# Setting the biaxial strain in the (0001) plane to reach a wanted volume per atom for InHg (R-3m)

In this exercise we ask at which biaxial strain in the (0001) plane the volume per atom of InHg (R-3m) reaches 23.974 Å³, within 0.070 Å³. We answer it with PBEsol calculations in the unnamed code. Keep in mind that results can be obtained for -2.4, -1.2, 0, +1.2 and +2.4 % only, so those are the settings we can check.

At 0 %, the first calculation gives 24.506 Å³.

So far the result is too high. Here it helps that stretching a crystal usually gives it more volume. Following that, we move to -1.2 %, which gives 24.136 Å³.

Since the last change went the right way but not far enough, the next setting is -2.4 %. It gives 23.785 Å³.

Neither -2.4 % nor -1.2 % gives a result within the tolerance, although the target of 23.974 Å³ lies between them and they are neighbouring settings. The nearer one is -1.2 %, at 24.136 Å³. If we join the two results with a straight line, the target is reached at about -1.8 %.